Calculations with PBEsol+U, run in SIESTA, are used here to find the thickness of a film with (001) faces that brings the mean nearest-neighbour distance of MnF2 (rutile) to 2.0536 Å within 0.0030 Å. The calculations can only be run at a fixed set of settings: 5, 6.6, 8.3 and 9.9 Å.

The search opens at 5 Å, with a result of 1.9984 Å. A shortfall at the very edge of the range tells us where not to look. The search therefore continues on the one remaining side with 8.3 Å, which returns 2.0407 Å. Heading the right way but not yet there, the next calculation goes on to 9.9 Å. It returns 2.0515 Å. With that, the target of 2.0536 Å is met within the tolerance after three runs.